## Tuning the lattice parameter c of Nb2CN (R-3m) by share of Nb replaced by Ti

At what share of Nb replaced by Ti is the lattice parameter c of Nb2CN (R-3m) equal to 15.419 Å, within 0.003 Å? r2SCAN calculations in VASP 6.6.1 give the answer. The available settings are 0, 7.14, 12.5 and 25 %, and no others can be run.

Starting at 0 % gives 15.468 Å.

Starting at the extreme setting left a value that is too high. Every remaining setting lies on one side. The next run uses 7.14 % and gives 15.425 Å.

The last step went the right way but not far enough. At 25 %, further on, the result is 15.343 Å.

The target sits between the runs at 7.14 % and 25 %, so the next run is at 12.5 %, with 15.410 Å.

No setting meets the target. 7.14 % and 12.5 % are neighbours, and the target lies between their results, but neither is within the tolerance. The closest is 7.14 %, with 15.425 Å. A straight line between the two results reaches 15.419 Å at about 9.3 %.

All runs described above are collected here in the order of execution.

| share replaced (%) | c (Å) |
|---|---|
| 0 | 15.468 |
| 7.14 | 15.425 |
| 25 | 15.343 |
| 12.5 | 15.410 |